To find the strain along [001] under uniaxial stress that gives ZrO2 (I4_1/amd) a band gap of 7.046 eV (within 0.006 eV), I ran GPAW with GLLB-SC at several settings. The structures were relaxed first, with PBEsol. These calculations used them as they were. We can only run it at -2.25, -1.5, -0.75 and 0 %.

The starting point was 0 %, which gave 7.130 eV. My first run was at an end of the range. The value came out too high. That leaves settings on one side only, so I moved to -1.5 %. It gives 7.046 eV. This lies within the tolerance of the target. The search took two runs.